Screening crystals of two elements by density of states near the Fermi level

Among 13 crystals of two elements, the aim was a density of states near the Fermi level of 0.562 states/eV per atom to within 0.020 states/eV per atom. Each candidate was calculated in turn with PBE+D3 in CP2K. From earlier calculations, the candidates had the following values of volume per atom:

<table>
<tr><th>candidate</th><th>volume per atom (Å³)</th></tr>
<tr><td>Hg3P2 (Pn-3m)</td><td>24.9</td></tr>
<tr><td>LuTe (rock salt)</td><td>27.2</td></tr>
<tr><td>LiZn (R-3m)</td><td>13.9</td></tr>
<tr><td>BaLi2 (P6/mmm)</td><td>37.8</td></tr>
<tr><td>Bi3Se4 (R-3m)</td><td>29.3</td></tr>
<tr><td>Bi4Sb (I4/mmm)</td><td>30.5</td></tr>
<tr><td>SrMg (CsCl type)</td><td>36.6</td></tr>
<tr><td>SiPb3 (P3m1)</td><td>36.8</td></tr>
<tr><td>SrTl (CsCl type)</td><td>34.1</td></tr>
<tr><td>Au4C3 (R-3m)</td><td>14.6</td></tr>
<tr><td>CdAg (CsCl type)</td><td>19.4</td></tr>
<tr><td>LiAg (CsCl type)</td><td>14.9</td></tr>
<tr><td>CaGa2 (P6/mmm)</td><td>22.2</td></tr>
</table>

Among crystals of two elements, earlier results had shown that the density of states near the Fermi level was mostly higher where the volume per atom was larger. We used this to pick candidates.

1. First, LiZn was calculated and gave 0.318 states/eV per atom.
2. To bring the value up, we picked LuTe, with a larger volume per atom of 27.2 Å³, and obtained 0.557 states/eV per atom.

This crystal was the one sought, which ended the search.